Which of 11 crystals of space group C2/m has a transverse speed of sound of 2.399 km/s (tolerance 0.100 km/s)? Candidates are evaluated sequentially with PET-MAD-S 1.6 in UPET.

Known values of mean atomic mass for all candidates are as follows.

<table>
<tr><th>candidate</th><th>mean atomic mass (u)</th></tr>
<tr><td>Sc4GaInN6</td><td>37</td></tr>
<tr><td>AlIn2Sb2N</td><td>86</td></tr>
<tr><td>Y2ScInN4</td><td>49</td></tr>
<tr><td>Ge3SnSe4</td><td>82</td></tr>
<tr><td>WSn2O5</td><td>63</td></tr>
<tr><td>Hf3Ti2N5</td><td>70</td></tr>
<tr><td>Pb5Te4Se</td><td>163</td></tr>
<tr><td>ZrTa3C2</td><td>110</td></tr>
<tr><td>TaWSi4</td><td>80</td></tr>
<tr><td>Zr5SiN6</td><td>47</td></tr>
<tr><td>Cd3Os4Si3</td><td>118</td></tr>
</table>

Candidates are ordered using a trend found earlier for crystals of space group C2/m, in which a higher mean atomic mass mostly goes with a lower transverse speed of sound.

The first candidate, ZrTa3C2, gives a transverse speed of sound of 2.903 km/s.

This is above the target, so the next candidate has a higher mean atomic mass: Cd3Os4Si3, with a mean atomic mass of 118 u. It gives 2.394 km/s.

This crystal is therefore identified as the one sought, and no further candidates are examined.